At which pressure does the mean nearest-neighbour distance of Cs2AgSbI6 (P4/mmm) reach 3.014 Å, within 0.009 Å? This section answers the question with PBE+D3(BJ) calculations in CP2K 2026.2. Calculations are available only at 0, 2, 4 and 6 GPa.

Beginning at 0 GPa, the calculation returns 3.207 Å.

It is known that pressure usually brings the atoms closer together. Given a result that is too high, the search continued with 4 GPa, which gave 3.063 Å.

From a linear estimate through the last two points, the target lies at about 5.4 GPa. The next run therefore uses 6 GPa and gives 3.018 Å.

The result is close enough to 3.014 Å to lie within the tolerance, so the search stops here.